At what share of Te replaced by Se does the static permittivity of AlAgTe2 (I-42d) reach 8.65, within 0.08? Calculations with r2SCAN in the unnamed code answer this. We may pick from 0, 50, 75 and 100 %. No other setting can be run.

First try: 100 %. This gives 8.45.

The first run used the setting at one end of the range. Its result was too low. Only settings on one side remain, so 50 % comes next. It gives 9.18.

A straight line through the last two runs reaches the target near 86 %. The closest available setting is 75 %. It gives 8.83.

At this point the search stops. Neither 75 % nor 100 % is within the tolerance, although 8.65 lies between their results. The two are neighbours. Closest is 75 %, with 8.83. Interpolating linearly gives about 87 % for the target.